What biaxial strain in the (0001) plane brings ScCl3 (R-3) to the wanted density

We look for the biaxial strain in the (0001) plane that brings the density of ScCl3 (R-3) to 2.372 g/cm³, allowing a deviation of 0.009 g/cm³. Each run uses PET-OMat-S+D3(BJ) in UPET 0.3.1. Calculations can only be carried out at the following settings: 0, +1.5, +3 and +4.5 %.

At 0 %, the first calculation gives 2.438 g/cm³.

The value so far is too high. Since stretching a crystal usually lowers its density, the next setting to try is +1.5 %, which gives 2.378 g/cm³.

So +1.5 % is the setting we were looking for: it gives 2.378 g/cm³, which meets the target, and it took two runs to get there.